Search over share of P replaced by Sb for a target bulk modulus in Ga5AsP4 (I-4)

Task for Ga5AsP4 (I-4): tune the share of P replaced by Sb until the bulk modulus hits 52.90 GPa, within 1.00 GPa. All runs use PET-OMat-S+D3(BJ) in UPET. We can run the calculations only at 0, 25, 50, 75 and 100 %.

The run at 50 % gives 63.20 GPa. Too high so far, and the direction is unclear from a single run. We add a run at 25 %: 70.10 GPa.

After a step the wrong way, we try the other side at 75 %, which gives 58.20 GPa. We fit a straight line to the last two runs, which hits the target near 97 %. The run at 100 %, closest to that, gives 53.22 GPa. The value is close enough to 52.90 GPa, so the search closes after four runs.